Among 14 crystals that contain carbon, one with a minimum direct gap of 3.86 eV, within 0.20 eV, is wanted. The calculations are done with HSE06 in the unnamed plane-wave code, candidate by candidate. The crystal structures were relaxed beforehand with r2SCAN+rVV10, a different method from the one used for these calculations.

Here are the candidates with their mean atomic mass, which is known in advance.

| candidate | structure | mean atomic mass (u) |
|---|---|---|
| CO2 | Pa-3 | 14.67 |
| Te2C | rutile | 89.07 |
| CO2 | Pbcn | 14.67 |
| CuCNO | Cm | 26.39 |
| CO2 | Cmce | 14.67 |
| HCCl2 | P2_1/c | 20.98 |
| Se2C | Pna2_1 | 56.65 |
| CS2 | rutile | 25.38 |
| Se2C | Pa-3 | 56.65 |
| CO2 | rutile | 14.67 |
| Se2C | Pnma | 56.65 |
| ZnH6C2 | P2_1/c | 10.61 |
| AgCNO | Cm | 37.47 |
| NaCNO | Cm | 16.25 |

In earlier results for crystals that contain carbon, the mean atomic mass and the minimum direct gap mostly move in opposite directions, so a higher mean atomic mass points to a smaller minimum direct gap. This guides the choice.

For HCCl2, the first candidate, the calculated minimum direct gap is 6.80 eV.

That is too high. Moving to a higher mean atomic mass, we take Se2C (Pna2_1), whose mean atomic mass is 56.65 u. Its result is 3.03 eV.

That is too low. Moving to a lower mean atomic mass, we take CuCNO, whose mean atomic mass is 26.39 u. Its result is 4.37 eV.

From a linear estimate, a mean atomic mass of about 37.91 u should hit the target. Of the remaining crystals, AgCNO is closest at 37.47 u, and its result is 3.75 eV.

Since this is close enough to 3.86 eV, we have found the crystal and stop here after four runs.